Let's find the biaxial strain in the (010) plane at which the minimum direct gap of SiGeSn2O8 (Cmm2) hits 3.1 eV, within 0.1 eV. We use the unnamed code with HSE03 for each run. Before any of this, the structures had already been relaxed with PBE. The settings we can run are -1.5, 0, +1.5 and +3 %, and those are the only ones available to us.

The first run is at +1.5 %, and it gives 2.4 eV. The result is too low, and we need a second point to know which way to move. At +3 % we get 2.1 eV.

The linear estimate from the last two runs is about −2.0 %. We take −1.5 %, the nearest setting we have, which gives 3.1 eV. That falls within the tolerance, so we are done.